**Screening crystals of three elements by density**

The search covers 10 crystals of three elements and seeks a density of 3.54 g/cm³, within 0.20 g/cm³, using PBE in VASP 6.6.1 for one candidate after another.

The following table lists the mean atomic mass of each candidate, which is already known.

```
candidate         structure  mean atomic mass (u)
MgTl2S2              I4/mmm                    99
Nb2PtSe5               P3m1                    97
Mg2CdO3               P-3m1                    35
CrSiS                  P4mm                    37
Mg5CdS6              P4/mmm                    36
Zn2SnO3              P6/mmm                    50
SmAuSe3    cubic perovskite                   117
PdPtSe2              P4_2/m                   115
Al2B2As              P4/mbm                    30
KSc3Si4               Im-3m                    36
```

Earlier results for crystals of three elements show that those with a higher mean atomic mass mostly have a higher density. This guides the choice of candidates. The first candidate is MgTl2S2. Its density is 6.25 g/cm³. That is too high, so the next candidate has a lower mean atomic mass: Zn2SnO3, with a mean atomic mass of 50 u. It gives 3.67 g/cm³. This crystal meets the target of 3.54 g/cm³, so no further candidate follows.